Which of these 10 crystals that contain tin has a mean nearest-neighbour distance of 1.98 Å, give or take 0.04 Å? One candidate at a time, WC calculations in SIESTA 5.4.2 answer that. The mean atomic mass is already known for every candidate, as listed below.

```
candidate          mean atomic mass (u)
GeSnO4 (Pmmm)                     42.56
Cu2SnTe3 (Imm2)                  104.77
In3Sn (C2/m)                     115.79
Ni2CuSn3 (R-3c)                   89.51
GaSn (NiAs type)                  94.22
SiSnC2 (P-4m2)                    42.70
SnSb (P4/mmm)                    120.23
BaZr2SnO6 (Amm2)                  53.45
Sn2Sb2Se5 (Cm)                    97.31
Cu2AgSn (Heusler)                 88.42
```

For crystals that contain tin, earlier results suggest that a higher mean atomic mass usually comes with a larger mean nearest-neighbour distance, so the choice follows that trend.

I began with Sn2Sb2Se5 and got a mean nearest-neighbour distance of 2.81 Å.

Too high. Moving to a lower mean atomic mass, the next candidate is SiSnC2 at 42.70 u, giving 1.99 Å.

Close enough: this is the crystal that was wanted.